LAK calculations in VASP 6.6.1 are used to find the shear strain between [1-100] and [11-20] at which HfSeS (P3m1) has a minimum direct gap of 1.994 eV, to within 0.020 eV. The calculations used structures previously relaxed with PBE+D3(BJ). The available settings are 0, +1.5, +3 and +4.5 %, and no runs can be made at other values.

At 0 % the calculation gives 2.121 eV. With the first run at one end of the range and its value too high, there is only one direction left to search. +3 % comes next and yields 1.886 eV. The last two points put the target near +1.6 % on a straight line. Run at +1.5 %, the nearest available, gives 2.005 eV. That is near enough to 1.994 eV, so the search ends after three runs.